Which of 9 crystals that contain copper has a minimum direct gap of 3.80 eV, within 0.07 eV? We calculate the minimum direct gap for one candidate at a time, using G0W0@PBE in VASP 6.6.1. A different method, PBEsol, was used to relax the structures first. Each candidate comes with a known mean atomic mass, as listed here.

| candidate | structure | mean atomic mass (u) |
|---|---|---|
| NbCu3S4 | P-43m | 51.5 |
| AlCuO2 | R-3m | 30.6 |
| CuAgB2H8 | P3m1 | 16.8 |
| CuCl | wurtzite | 49.5 |
| CuCSN | P6_3mc | 30.4 |
| CuI | zinc blende | 95.2 |
| Cu2CN2 | I4/mmm | 33.4 |
| CuBiC2O6 | R-3 | 39.3 |
| NaLiCu2Se2 | P4mm | 52.5 |

In earlier results for crystals that contain copper, crystals with a higher mean atomic mass mostly show a smaller minimum direct gap. The choice of candidate follows this trend. First in line is CuCSN. The calculated minimum direct gap is 3.17 eV. That is too low, so next we pick a crystal with a lower mean atomic mass: CuAgB2H8, at 16.8 u. It gives 3.75 eV. That value is near enough to the target, and we stop here with this crystal.